Sought: a crystal among 12 crystals of three elements with a maximum zone-centre phonon frequency without LO shift of 323.62 cm⁻¹, to within 20.00 cm⁻¹. Calculations use PET-OMat-S in UPET 0.3.1, one candidate after another.

From earlier calculations, the bulk modulus of every candidate is already known.

```
candidate	bulk modulus (GPa)
Zn2AlPt3 (P4/mmm)	171
NbW2C3 (P6_3/mmc)	257
V3Ga3N8 (Pm)	130
BaSnS2 (R-3m)	45
Al4Ni3Cu (P4/mmm)	148
CoMoGe (P-62m)	204
InNi2Sb (Pmma)	104
MnGeO3 (R3c)	165
Al5In2N7 (I-4m2)	168
ScAlAs2 (P3m1)	57
In2Cu9Sn (P-3m1)	108
Hf3CN2 (Immm)	248
```

Earlier results for crystals of three elements show that those with a higher bulk modulus mostly have a higher maximum zone-centre phonon frequency without LO shift, and this guides the choice. Calculated first, Hf3CN2 gives a maximum zone-centre phonon frequency without LO shift of 602.68 cm⁻¹. The result is too high. Next is Zn2AlPt3, whose bulk modulus is lower at 171 GPa, and it gives 335.79 cm⁻¹. This crystal meets the target within the tolerance, which ends the search.